Biaxial strain in the (0001) plane required for a target minimum direct gap in SiGe (R-3m)

The aim is to find the biaxial strain in the (0001) plane at which SiGe (R-3m) has a minimum direct gap of 0.471 eV, to within 0.010 eV. Calculations were performed with PBE using CP2K. The search is restricted to the computed settings, namely -2, -1, 0 and +1 %.

Starting at 0 %, the value obtained is 0.379 eV.

This is below the target. Since one run does not show which direction to take, a second run is made at +1 %, giving 0.271 eV.

A straight line through the last two runs reaches the target at about -0.9 %. The nearest available setting is -1 %, which gives 0.470 eV.

This is within the tolerance, and the search ends here.